Suppose we need the mean nearest-neighbour distance of Zr2InC (P6_3/mmc) to be 2.4717 Å, to within 0.0030 Å. At which biaxial strain in the (0001) plane does that happen? Calculations with PBEsol in GPAW can tell us. Keep in mind that runs can only be done at the following settings: -3, -1.5, 0, +1.5 and +3 %.

As a first run, we take 0 %. This gives 2.4963 Å. So far the value is too high. Since stretching a crystal usually moves its atoms apart, the next setting should lie on the side this points to, so we try -3 %. It gives 2.4702 Å. We are now within the tolerance, which ends the search after two runs. By interpolating between the runs, we estimate that exactly 2.4717 Å is reached at about -2.83 %.